Which of 12 crystals of space group P4/mmm has a volume per atom of 14.61 Å³ within 0.40 Å³? Candidates are calculated one after the other with vdW-DF-C09 in SIESTA. The mean atomic mass of each candidate is already known and is listed below.

| candidate | mean atomic mass (u) |
|---|---|
| Mg2AgAu | 88.4 |
| Al3RhRu2 | 64.3 |
| Ni2CN | 35.9 |
| NaScTi2O6 | 26.0 |
| CaFeCO2 | 28.0 |
| Cs2ScAgCl6 | 63.1 |
| Sr2NbPbO6 | 57.1 |
| LiSbS2 | 48.2 |
| BaZrAl2O6 | 37.9 |
| TiAl2Bi3O9 | 58.2 |
| Li2BiSbS4 | 59.1 |
| CoMo3 | 86.7 |

Among crystals of space group P4/mmm, a higher mean atomic mass has mostly been found together with a larger volume per atom in earlier results. This trend is used to select candidates.

For NaScTi2O6, the first candidate, the calculated volume per atom is 11.02 Å³. Below target. Next is BaZrAl2O6, with a higher mean atomic mass (37.9 u). Result: 10.55 Å³. BaZrAl2O6 moved the result away from the target. The mean atomic mass is evidently an incomplete guide, and the search continues. Since the value is below the target, Sr2NbPbO6 is chosen next for its higher mean atomic mass of 57.1 u. It yields 14.77 Å³. This crystal is the one sought, and the search ends.